The goal is to find, among 12 crystals that contain zinc, one with an effective electron mass of 0.27 mₑ to within 0.01 mₑ. We compute the effective electron mass candidate by candidate, using LDA in CP2K. These calculations start from structures relaxed earlier with another method, namely PBEsol. Here is the band gap for every candidate, taken from earlier calculations:

| candidate | structure | band gap (eV) |
|---|---|---|
| MgZnGeO4 | Imma | 1.91 |
| Ca2Zn3O5 | R3m | 1.23 |
| ZnSiN2 | P3m1 | 1.04 |
| MgZnCdS3 | P3m1 | 0.49 |
| ZnCd3Te4 | P3m1 | 0.66 |
| Zn6Cd2TeSeS6 | Pm | 0.44 |
| Zn2GaPN4 | I-4 | 2.53 |
| Zn2Cd2SeS3 | P3m1 | 0.94 |
| Mg2Zn3PbTe6 | P3m1 | 0.87 |
| Zn6Te3Se2S | Pm | 0.83 |
| Zn4Cd2Hg2P4BrCl3 | Fmm2 | 1.18 |
| Zn4SiGeO8 | P3m1 | 1.83 |

Earlier results for crystals that contain zinc show that those with a larger band gap mostly have a larger effective electron mass, so we use that to choose.

First up is Zn2GaPN4, at 0.31 mₑ.

The value is too high. A crystal with a smaller band gap is taken next, MgZnGeO4 (1.91 eV), and gives 0.27 mₑ.

This is the crystal that meets 0.27 mₑ, and we stop.